### Screening crystals that contain silicon for a target refractive index at 589 nm

Among 8 crystals that contain silicon, we look for a refractive index at 589 nm of 2.957, allowing 0.070. Candidates are calculated one after another with PBEsol in VASP 6.6.1.

From earlier calculations, the candidates have the following values of band gap.

| candidate | structure | band gap (eV) |
|---|---|---|
| Ti5Si3 | P6_3/mcm | 0.0 |
| CuSiSbS | R3m | 0.2 |
| FeRuSi4 | P4/mmm | 0.0 |
| ZnSiO3 | R3c | 3.7 |
| Ca12SiSn3O4 | Im-3m | 0.0 |
| Ca2AgAu3Si2S8 | P2 | 0.7 |
| Sr2SiGeO6 | P4/mmm | 1.2 |
| CaAg2SiS4 | I222 | 0.4 |

Since earlier results for crystals that contain silicon mostly pair a larger band gap with a lower refractive index at 589 nm, we choose candidates accordingly. The first candidate is Sr2SiGeO6, with a refractive index at 589 nm of 2.229. The result is below the target. Next is Ti5Si3, with a smaller band gap of 0.0 eV, giving 2.996. This crystal fits the search, and no further candidates need to be checked.